### A target minimum direct gap among crystals of three elements

A minimum direct gap of 2.576 eV, within 0.200 eV, is wanted from one of 10 crystals of three elements. Calculations with G0W0@PBE in VASP 6.6.1 test the candidates one after another. The structures were relaxed beforehand with PBE.

The mean atomic mass of every candidate is known in advance. It is listed below.

\begin{tabular}{lrr}
\hline
candidate & structure & mean atomic mass (u) \\
\hline
NbAlO4 & Cmmm & 30.6 \\
ScBO3 & R-3c & 20.8 \\
Y2InN3 & P-3m1 & 55.8 \\
Al3AsP2 & P3m1 & 36.3 \\
GePb2O6 & C2 & 64.8 \\
AlB2N3 & Cm & 15.1 \\
LiIO4 & I4\_1/a & 33.0 \\
GaInO3 & R-3 & 46.5 \\
MgZnF4 & Cmmm & 27.6 \\
GeSnO3 & Amm2 & 47.9 \\
\hline
\end{tabular}

Earlier results on crystals of three elements show mean atomic mass and minimum direct gap moving in opposite directions in most cases. So a higher mean atomic mass points to a smaller minimum direct gap.

The first candidate is GeSnO3. Its minimum direct gap comes out as 3.210 eV.

The result exceeds the target, so a higher mean atomic mass is needed. Y2InN3 has 55.8 u and gives 2.656 eV.

So this crystal is the one. The search took two runs.